This memo tracks a search: for CrSiTe3 (single layer), what biaxial strain in its plane brings the band gap to 0.764 eV within 0.010 eV? Each run uses PBE in GPAW 26.7.0. We can run the calculations at 0, +1, +2 and +3 % and at no other settings.

At 0 %, the first result is 0.552 eV.

Run one was already at the end of the range, and the value was too low. That leaves one direction to go, so the next run used +2 %. Result: 0.770 eV.

Good enough: it is inside the tolerance band around 0.764 eV, so no further runs are needed.